This section records a search among 12 crystals that contain cadmium for one with a mean nearest-neighbour distance of 2.2315 Å, within 0.0300 Å. Each candidate was calculated in turn with revPBE in SIESTA 5.4.2. The table below gives the known mean atomic mass of every candidate.

| candidate | mean atomic mass (u) |
|---|---|
| CdAg (WC type) | 110 |
| MgZnCd4O6 (Cm) | 53 |
| CdPbTe2 (R-3m) | 144 |
| MnCd3O4 (P4/mmm) | 57 |
| InCd2N (Cmcm) | 88 |
| Cd5Te2Se2S (R3m) | 101 |
| CdSi2SnO7 (C2) | 36 |
| Zn2Cd4TeS5 (P3m1) | 72 |
| Mg3CdO4 (Pm-3m) | 31 |
| Ga2CdSe4 (I-4) | 81 |
| Al2CdPd (Heusler) | 68 |
| LiCd3 (P6_3/mmc) | 86 |

For crystals that contain cadmium, earlier results indicate that a higher mean atomic mass mostly goes with a larger mean nearest-neighbour distance, and I chose the candidates with this in mind.

1. I started with CdSi2SnO7, which gives 1.7479 Å.
2. The result lies below the target, so the next candidate was Zn2Cd4TeS5, with a higher mean atomic mass of 72 u. Its result is 2.5016 Å.
3. The linear estimate from the last two results is a mean atomic mass of about 59 u. Among the remaining crystals, MnCd3O4 with 57 u is nearest, and its result is 2.3728 Å.
4. Too high, so I looked for a lower mean atomic mass and took MgZnCd4O6 (53 u). The result is 2.2572 Å.

So this is the crystal that the search was meant to find, reached after four runs.